# A search over number of layers for a chosen band gap of Al2TeSe (R3m)

For Al2TeSe (R3m), the question was at which number of layers its band gap would equal 1.6 eV, to within 0.1 eV. Runs with PBE+D3(BJ) in Quantum ESPRESSO 7.5 were made to answer it. The calculations were restricted to the settings 1, 2, 3 and 4 layers, and no other values were accessible.

Starting at 4 layers, the first result was 0.9 eV. Since the first run was at the limit of the range and gave too low a value, every remaining candidate lay on one side of it. The following run used 2 layers and returned 1.3 eV. The change had been in the right direction but too small, so 1 layer was tried next and gave 1.6 eV. This was within the tolerance, and the search ended there.